We look for the pressure at which HfSnSO2 (P4/mmm) has a density of 6.99 g/cm³. A deviation of up to 0.02 g/cm³ is accepted. The calculations use PET-OMat-S in UPET 0.3.1. The only settings that can be computed are 0, 2, 4 and 6 GPa.

We begin with a run at 4 GPa. This gives 7.11 g/cm³. The last value was too high. It is known that pressure raises the density. We therefore try 0 GPa. With this setting the result is 6.88 g/cm³. The last two runs define a straight line. That line meets the target at about 1.9 GPa. The next run is at the nearest available setting, 2 GPa, and gives 7.00 g/cm³. This value is close enough to 6.99 g/cm³. The search ends after three runs.

The runs described above are summarized in the next table. Their order is the order in which they were made.

```
pressure (GPa)  density (g/cm³)
4                          7.11
0                          6.88
2                          7.00
```